Finding the strain along [100] under uniaxial stress at which TlPd5As (P4/mmm) attains a chosen transverse strain

I sought the strain along [100] under uniaxial stress at which the transverse strain of TlPd5As (P4/mmm) reaches −0.80 % within 0.08 %, using r2SCAN calculations in VASP. Calculations can be carried out only at the following settings: -2, -1, +1 and +2 %.

The initial calculation at −1 % resulted in 0.42 %. Given that a crystal that is stretched in one direction usually shrinks across it, and that the value so far was too high, the appropriate next setting was +1 %. At this setting I found −0.39 %. The last two runs, joined by a straight line, point to about +2.0 %. At +2 %, the closest available setting, I obtained −0.76 %. With this value inside the tolerance, I stopped the search after three runs in total.